Which of these 14 crystals of four elements has an effective hole mass of 0.83 mₑ, within 0.01 mₑ? I calculate the effective hole mass one candidate at a time, with PBE+D3(BJ) in SIESTA.

I start from the band gaps calculated earlier for each candidate.

| candidate | structure | band gap (eV) |
|---|---|---|
| GaInSeS | P-6m2 | 0.54 |
| MgZn2CdS4 | P3m1 | 1.82 |
| AlGa9In2Se12 | P31m | 0.90 |
| ZnIn2Te3Se | Cm | 0.58 |
| Zn2BeHgTe4 | C2 | 1.09 |
| Ag2Bi2SO3 | Imm2 | 0.32 |
| CaZn6CdS8 | P-42m | 2.13 |
| Al4In3As4P3 | R3m | 0.96 |
| Zn2Cd2SeS3 | P3m1 | 0.89 |
| Cs2CdCl2F2 | I4/mmm | 3.61 |
| Zn6Te4SeS | C222 | 1.16 |
| MgZn6CdO8 | Cm | 0.93 |
| MgZnCdS3 | Cmc2_1 | 2.14 |
| Ba3ZnP2S | P4/mmm | 0.43 |

I rely on a trend seen in earlier results for crystals of four elements: a larger band gap usually means a larger effective hole mass.

I start with Zn2Cd2SeS3. Its effective hole mass comes out at 0.40 mₑ.

Too low a result was obtained, and the next candidate, MgZnCdS3, was picked for its larger band gap of 2.14 eV. Its result is 0.58 mₑ.

That is below the target. Next is Cs2CdCl2F2, with a larger band gap of 3.61 eV. Result: 0.83 mₑ.

This is the crystal I was looking for.